Picking out a crystal with the right density from crystals that contain oxygen

We have 10 crystals that contain oxygen, and we want to find one with a density of 1.781 g/cm³, within 0.200 g/cm³. The density is calculated with MACE-MPA-0+D3(BJ) in MACE, one candidate at a time. Before we start, it helps to look at the known mean atomic mass of each candidate, listed below.

| candidate | structure | mean atomic mass (u) |
|---|---|---|
| SnO2 | I4_1/amd | 50.24 |
| SiO2 | I-42d | 20.03 |
| NaH2ClO | Cmcm | 15.29 |
| CdO | zinc blende | 64.20 |
| La2ScInO6 | P2_1/c | 53.36 |
| TaNbO5 | I4mm | 50.55 |
| Ba2LaSbO6 | C2/m | 63.13 |
| GaInP6O18 | P1 | 25.32 |
| GaInCu2O4 | P2/m | 46.95 |
| Lu2ScAlO6 | P-6m2 | 51.79 |

Let us use what is already known about crystals that contain oxygen. For these crystals, earlier results show that a higher mean atomic mass mostly comes with a higher density, and this helps us decide which candidate to try.

To begin, we calculate GaInCu2O4 and obtain a density of 6.189 g/cm³. The result is above the target. Moving to a lower mean atomic mass leads to NaH2ClO, whose mean atomic mass is 15.29 u. The calculation gives 1.804 g/cm³. We can stop here: this crystal meets the target of 1.781 g/cm³.